Which of 10 films with (100) faces that contain molybdenum has a surface energy of 3.2 J/m², within 0.1 J/m²? The surface energy is calculated with r2SCAN in the unnamed plane-wave code, one candidate at a time. Previous calculations provide the mean nearest-neighbour distance for all candidates:

```
candidate        crystal structure    film  mean nearest-neighbour distance (Å)
TaMoO4(100)                   Cmmm   3.5 Å                                 1.95
NbMo5(100)                    P2/m  11.0 Å                                 2.61
Al6CuIrMo(100)                I4mm   8.0 Å                                 2.49
Ni4Mo(100)                    I4/m   5.7 Å                                 2.40
W5Mo2(100)                    Fmmm   4.7 Å                                 2.54
NbW2Mo3(100)                  C2/m   4.7 Å                                 2.60
Ag2Mo3(100)                   C2/m  13.6 Å                                 2.52
Al3Ru4Mo(100)               I4/mmm   4.2 Å                                 2.51
Ti3MoSi2C6(100)                 C2   9.7 Å                                 1.90
Mo2SiGe(100)                  P2_1  14.8 Å                                 2.49
```

In films with (100) faces that contain molybdenum, as earlier results show, the surface energy mostly rises with the mean nearest-neighbour distance: a larger mean nearest-neighbour distance goes with a higher surface energy. This guides the search.

1. The first calculation, for Mo2SiGe(100), gives 1.9 J/m².
2. The value lies below the target, so the next candidate needs a larger mean nearest-neighbour distance. NbMo5(100), with 2.61 Å, gives 3.3 J/m².

This is the crystal the search was aiming for.